We want to know at which share of Al replaced by Ga the transverse speed of sound of MgAl2O4 (spinel) reaches 5.3 km/s, within 0.1 km/s. We answer this with PBEsol calculations in VASP. Runs are available at 0, 25, 50, 75 and 100 % and at no other settings.

Starting at 75 %, we get a result of 4.1 km/s. The result is too low, but a single run says nothing about which way to go. A second run at 50 % gives 4.5 km/s.

Fitting a straight line through the last two runs, we expect the target near 0 %. The closest setting available is 0 %, and there the result is 5.3 km/s. This is within the tolerance, so the search is complete.